We calculate the band gap of 11 crystals of space group P1 one after the other with PBE in CP2K, until a value lies within 0.1 eV of 1.1 eV. Values of mean nearest-neighbour distance from earlier calculations are available for all candidates and are shown in the following table.

| candidate | mean nearest-neighbour distance (Å) |
|---|---|
| ZrHfNbNiSi4 | 2.48 |
| Si2As3PO14 | 1.68 |
| GeSnSb4S8 | 2.47 |
| ZnAl6In3 | 2.78 |
| SiGeSn2O8 | 1.78 |
| Y2AlGa2InN6 | 2.01 |
| HfSn3TeSe2S5 | 2.62 |
| LuGaAg2O4 | 2.08 |
| ZrHf2SnO8 | 2.05 |
| SiGeSO3 | 1.75 |
| Si3GeP4SeO | 2.10 |

Among crystals of space group P1, a larger mean nearest-neighbour distance has mostly gone with a smaller band gap in earlier results, and the search uses this as a guide.

The first candidate is SiGeSn2O8, with a band gap of 2.6 eV. That is too high, so a crystal with a larger mean nearest-neighbour distance comes next: Si3GeP4SeO, with a mean nearest-neighbour distance of 2.10 Å. It gives 0.9 eV. Linear estimate from the last two results: a mean nearest-neighbour distance of about 2.06 Å. Nearest remaining candidate: ZrHf2SnO8 (2.05 Å). Result: 3.4 eV. To bring the value down, LuGaAg2O4 is chosen for its larger mean nearest-neighbour distance of 2.08 Å. It yields 1.1 eV. This crystal meets the target of 1.1 eV, and the search stops here.